Calculations with PET-OMAD-S in UPET 0.3.1, one candidate at a time, are to find which of 11 crystals of space group P-3m1 that contain sulfur has a Grüneisen parameter of 2.168 within 0.040. Earlier calculations give the bulk modulus of each candidate, as listed in the table below.

| candidate | bulk modulus (GPa) |
|---|---|
| CdPb2S3 | 62 |
| SnPb2S3 | 53 |
| Sn3Te2S | 49 |
| SnPb2SeS2 | 53 |
| La2S3 | 55 |
| CdPb2SeS2 | 59 |
| Pb3Te2S | 45 |
| Mg2SnS3 | 70 |
| Cd2SnS3 | 70 |
| Bi2SO2 | 102 |
| MgPb2SeS2 | 58 |

Among crystals of space group P-3m1 that contain sulfur, a higher bulk modulus has mostly come with a smaller Grüneisen parameter in earlier results, which guides the selection.

The first candidate is Pb3Te2S, with a Grüneisen parameter of 2.694.

Since the result is too high, CdPb2S3 is taken next, with its higher bulk modulus of 62 GPa. It gives 2.158.

The result meets the target of 2.168 within the tolerance, so this is the crystal sought.